At which biaxial strain in the (0001) plane does the strain normal to the plane of GaSb (wurtzite) reach -0.23 %, within 0.03 %? Calculations with r2SCAN in GPAW can answer this. Runs were possible at a fixed set of settings only. These were -1, -0.5, +0.5 and +1 %.

We start at -0.5 %. The result is 0.18 %.

It is known that a crystal that is stretched in a plane usually gets thinner across it. With the value too high, the search turns to +0.5 %. The result there is -0.17 %.

That step went the right way but not far enough. So we go on to +1 %. It gives -0.34 %.

No setting hits the target. +0.5 % and +1 % sit next to each other, and their results bracket -0.23 %. Both miss by more than the tolerance allows. +0.5 % comes closest, at -0.17 %. Drawing a straight line between them puts the target near +0.68 %.